On the pressure needed for a given lattice parameter a in Re (hcp)

Calculations with r2SCAN in VASP are used to find at which pressure the lattice parameter a of Re (hcp) comes to 2.7457 Å, within 0.0020 Å. Runs could be performed at 0, 5, 10 and 15 GPa and at no other settings.

The first run, at 10 GPa, gives 2.7346 Å. Here the value was too low, and pressure usually shortens the lattice parameters. The next setting chosen on that basis was 0 GPa, giving 2.7565 Å. Drawing a straight line through the last two results puts the target near 4.9 GPa, so the next run is at 5 GPa, the closest setting available. It gives 2.7452 Å. That result is within the tolerance, and no further runs were needed.